## Lattice parameter a of Si4Ge2C (Cm) as a function of share of Ge replaced by Ga

Calculations with LDA, performed in the unnamed code, are used to determine the share of Ge replaced by Ga at which Si4Ge2C (Cm) attains a lattice parameter a of 12.13 Å, within 0.01 Å. Results may be obtained at 0, 8.33, 12.5 and 25 %, but not at intermediate or other settings.

The initial run is made at 25 % and gives 12.25 Å. At the limit of the range the value obtained was higher than required. The search therefore moves inward to 12.5 %, for which the calculation gives 12.18 Å. The straight line through the two most recent points crosses the target at about 3.6 %. A run at 0 %, the nearest available setting, gives 12.13 Å. This result lies within the tolerance, and the search ended.

The table below lists each run in the sequence in which it was performed.

| share replaced (%) | a (Å) |
|---|---|
| 25 | 12.25 |
| 12.5 | 12.18 |
| 0 | 12.13 |